### Finding the biaxial strain in the (0001) plane at which ZnBeSe2 (R3m) reaches a target lattice thermal conductivity at 300 K

At what biaxial strain in the (0001) plane does ZnBeSe2 (R3m) reach a lattice thermal conductivity at 300 K of 21.7 W/(m K), within 0.1 W/(m K)? Calculations with PET-OMAD-S in UPET can answer that, as follows. Runs can be set up at 0, +0.5, +1 and +1.5 %, but not at any setting other than these.

Starting at +0.5 %, the calculation gives 22.2 W/(m K). The value is above the target. With only one point the direction is unknown, so I tried +1 % next, which gives 21.7 W/(m K). That counts as a match for the target, and the search is finished after two runs.